The question addressed here is at which biaxial strain in the (001) plane the density of Zr2TiSiO8 (I-4m2) equals 4.55 g/cm³ to within 0.01 g/cm³. Calculations with MACE-MPA-0 in MACE are used to answer it. The available runs are restricted to the settings -2, -1, 0, +1 and +2 %.

A first calculation at 0 % gives 4.43 g/cm³.

It is known that stretching a crystal usually lowers its density. With the present value too low, the appropriate next setting is -2 %, and it gives 4.55 g/cm³. The run at -2 % gives 4.55 g/cm³ and thus meets the target of 4.55 g/cm³, after two runs.